Question: for which strain along [111] under uniaxial stress is the volume per atom of Cr3GaN (Pm-3m) equal to 11.113 Å³, within 0.008 Å³? I settle it with calculations at the PBE level in VASP 6.6.1. Only the following settings can be computed: -1.5, 0, +1.5 and +3 %.

I start at 0 %, which gives 11.166 Å³.
So far the value is too high. From physics, stretching a crystal usually gives it more volume. I therefore continue with -1.5 %, and the result is 11.115 Å³.
The result lies within the tolerance, and I end the search.